An ionisation energy of 8.57 eV, within 0.01 eV, was sought for GeO2 (rutile) by varying the thickness of a film with (100) faces. All runs were performed with PBE in GPAW. Only the values 4.5, 6.7, 9 and 11.2 Å can be sampled in the calculations.

A first run was made at 11.2 Å and gave 8.32 eV. Since the first run, at the outermost setting, gave too low a value, only one direction was left open. Accordingly, 9 Å was examined next, and 8.38 eV was obtained.

The last step went in the right direction but not far enough, so the next run was made further on, at 4.5 Å. It gave 8.58 eV. The value agrees with the target of 8.57 eV within the tolerance, and the search was therefore stopped after three runs.